Screening crystals of space group P-6 that contain nitrogen for a specified minimum direct gap

The target is a minimum direct gap of 0.55 eV, within 0.09 eV, among 8 crystals of space group P-6 that contain nitrogen. Calculations with r2SCAN in VASP 6.6.1 were done for one candidate at a time.

The mean nearest-neighbour distance of each candidate is already known from earlier calculations and is listed in the table below.

| candidate | mean nearest-neighbour distance (Å) |
|---|---|
| Na3Sc3Ga2N6 | 2.017 |
| Hf3Si3N8 | 1.824 |
| Ge3Sn3N8 | 1.896 |
| Si3Sn3N8 | 1.817 |
| Zr3Si3N8 | 1.831 |
| Zr3Ge3N8 | 1.911 |
| Si3Ge3N8 | 1.762 |
| Hf3Ge3N8 | 1.902 |

For crystals of space group P-6 that contain nitrogen, earlier results suggest that a larger mean nearest-neighbour distance usually goes with a smaller minimum direct gap. This trend helped to decide which candidate to try next. I began with Hf3Si3N8, which gives 2.83 eV. The value is above the target, so the next candidate has a larger mean nearest-neighbour distance. This is Na3Sc3Ga2N6 (2.017 Å), which gives 0.43 eV. The result falls short of the target, so Zr3Ge3N8 was chosen for its smaller mean nearest-neighbour distance (1.911 Å). It gives 1.92 eV. The search therefore ended without a match. On the basis of the results so far and the rule guiding the search, the crystal being sought should have a mean nearest-neighbour distance between 1.911 Å and 2.017 Å, yet none of the untried candidates falls within that range. The closest result was that of Na3Sc3Ga2N6, at 0.43 eV.